### Finding the biaxial strain in the (001) plane that gives Sn (diamond) its wanted Poisson's ratio

This search asks at which biaxial strain in the (001) plane Sn (diamond) reaches a Poisson's ratio of 0.295, within 0.001. Quantum ESPRESSO with PBEsol supplies the values. The available runs use -3, -2, -1 and 0 %, and nothing lies in between.

The first run, at 0 %, gives 0.277. The search starts at the end of the available range, but the value there is too low. As a result, every remaining candidate lies on one side, and −2 % comes next. It yields 0.294. The search ends here, since the result matches 0.295 within the tolerance.